We wish to know the biaxial strain in the (001) plane at which the mean nearest-neighbour distance of InSn5 (F222) comes to 3.0581 Å, give or take 0.0006 Å. Calculations with PET-OMat-S, carried out in UPET, will settle the question. The settings at which a run can be made are -2, -1, 0, +1 and +2 %, and none besides.

A first calculation at −1 % yields 3.0604 Å.

It is known that stretching a crystal usually moves its atoms apart. With the present result too high, that points us towards −2 %, and the calculation there gives 3.0581 Å.

This is within the tolerance, so the search stops here.